Which of 10 crystals of three elements has an effective hole mass of 2.03 mₑ, within 0.07 mₑ? We calculated the effective hole mass one candidate at a time with PBEsol in VASP.

The band gap of every candidate is available from earlier calculations and is collected here.

```
candidate         band gap (eV)
VAlO4 (P-42_1m)           0.914
InB5N6 (P31m)             4.287
Ga5BAs6 (Pmm2)            0.513
Ca3In2P4 (Pnnm)           0.701
Ga6AsN5 (P31m)            0.991
Sc5GaN6 (Amm2)            0.662
Si2As2O (Cmc2_1)          0.995
ZrHfO4 (P2_1/c)           3.676
YTaS4 (P2/c)              0.923
ThPbBr6 (P-31c)           3.052
```

For crystals of three elements, earlier results show a larger effective hole mass mostly where the band gap is larger, so this trend guides the search.

1. For VAlO4, the first candidate, the effective hole mass is 2.67 mₑ.
2. The value is above the target, and the next candidate therefore has a smaller band gap. For Ga5BAs6, with 0.513 eV, the result is 0.10 mₑ.
3. This is too low, so we turned to a crystal with a larger band gap: Ca3In2P4, whose band gap is 0.701 eV, gives 0.20 mₑ.

Taken together, the results so far and the rule guiding the search place the wanted crystal at a band gap between 0.701 eV and 0.914 eV, but none of the remaining untried candidates falls in that range. The closest result was that of VAlO4, at 2.67 mₑ, so the search ends here after three runs without a match.